Using the unnamed code with r2SCAN, 16 crystals that contain gallium are screened one at a time for a minimum direct gap of 0.566 eV, within 0.090 eV.

Known values of the volume per atom, from earlier calculations, are as follows.

```json
[
  {"candidate": "ScGa5N6", "structure": "R3", "volume per atom (Å³)": 11.8},
  {"candidate": "YSc2Ga2N5", "structure": "R-3m", "volume per atom (Å³)": 11.2},
  {"candidate": "GaAs", "structure": "zinc blende", "volume per atom (Å³)": 22.7},
  {"candidate": "Al3GaInN5", "structure": "R3m", "volume per atom (Å³)": 11.6},
  {"candidate": "Ga7As6P", "structure": "R3", "volume per atom (Å³)": 22.4},
  {"candidate": "Y2Sc3GaN6", "structure": "C2/m", "volume per atom (Å³)": 12.2},
  {"candidate": "AlGaIn4As6", "structure": "Cm", "volume per atom (Å³)": 26.4},
  {"candidate": "AlGa3P4", "structure": "P3m1", "volume per atom (Å³)": 20.3},
  {"candidate": "AlGa5As6", "structure": "R3", "volume per atom (Å³)": 22.8},
  {"candidate": "GaN", "structure": "wurtzite", "volume per atom (Å³)": 11.4},
  {"candidate": "AlGa6N7", "structure": "C2/m", "volume per atom (Å³)": 9.2},
  {"candidate": "GaIn2Cu3O6", "structure": "C2/m", "volume per atom (Å³)": 12.7},
  {"candidate": "ZnGa2SiN4", "structure": "I-42m", "volume per atom (Å³)": 10.8},
  {"candidate": "YAl2GaN4", "structure": "I4/mmm", "volume per atom (Å³)": 10.6},
  {"candidate": "YGaIn2N4", "structure": "I4/mmm", "volume per atom (Å³)": 12.5},
  {"candidate": "VGa3O7", "structure": "R3m", "volume per atom (Å³)": 11.9}
]
```

For crystals that contain gallium, earlier results link a larger volume per atom to a smaller minimum direct gap in most cases. The choice of candidates follows that trend. A first calculation for YAl2GaN4 returns 2.292 eV. That is too high, so a crystal with a larger volume per atom is next: Ga7As6P, with a volume per atom of 22.4 Å³. It gives 1.155 eV. Next, AlGa5As6, picked for its larger volume per atom of 22.8 Å³ because the last value was too high. It returns 1.091 eV. Too high. Moving to a larger volume per atom, the next candidate is AlGaIn4As6 (26.4 Å³), which gives 0.504 eV. Since this crystal fits, the search stops after four runs.